The thickness of a film with (110) faces is sought at which the ionisation energy of Ta2O5 (Cmmm) comes to 6.917 eV (tolerance 0.020 eV). Method: optB88-vdW in CP2K. The search is restricted to the settings 3.7, 7.4, 11.1 and 14.9 Å.

The run at 14.9 Å comes out at 6.649 eV. With the extreme setting the value is too low, which leaves settings on one side only. 11.1 Å comes next and gives 6.730 eV. Right direction, not far enough, so 3.7 Å is next: 7.044 eV. Between 3.7 Å and 11.1 Å the target is crossed. At 7.4 Å: 6.926 eV. This lies within the tolerance. Done after four runs.